Sc2TaVAl2As2 (Pm): the pressure for a given volume per atom

This search looks for the pressure that gives Sc2TaVAl2As2 (Pm) a volume per atom of 17.041 Å³ ± 0.040 Å³. The runs are made with MACE-MPA-0 in MACE 0.3.16. Results can be obtained at 0, 1.5, 3 and 6 GPa only.

The search begins at 0 GPa, which gives 17.266 Å³. So far the value is too high. It is known that pressure lowers the volume per atom. This points to 3 GPa as the next setting. The result is 16.839 Å³. A straight line through the last two runs reaches the target near 1.6 GPa. The nearest available setting is 1.5 GPa, which gives 17.043 Å³. This meets the target of 17.041 Å³. The search took three runs.